Using PBEsol in VASP, the pressure is varied until the density of Ti2HgN2 (P4mm) lies within 0.04 g/cm³ of 7.61 g/cm³. The available settings were limited to 0, 5, 10 and 15 GPa.

At 0 GPa, the first run yields 6.75 g/cm³.
So far the result is too low, and because pressure raises the density, the search moves to 10 GPa. There the calculation gives 7.37 g/cm³.
The last two runs, joined by a straight line, point to about 13.9 GPa. The run is made at 15 GPa, the nearest available setting, with a result of 7.62 g/cm³.
That result lies close enough to 7.61 g/cm³, so no further run is needed.